We want to find the biaxial strain in its plane at which the band gap of SnO (single layer) reaches 2.90 eV, within 0.04 eV. To answer this, we run calculations with LDA in FLEUR. For the geometry, we rely on a prior relaxation with PBE. Our runs are limited to the settings 0, +1.5, +3 and +6 %.

We begin with a run at +3 %, which gives 2.42 eV. This is too low, and one run does not show which way to move, so we make a second run at +1.5 %. It gives 2.65 eV.

We fit a straight line to the last two runs and find the target at roughly -0.1 %. Running at 0 %, the nearest available setting, gives 2.90 eV. This lies within the tolerance of the target, so the search ends after three runs.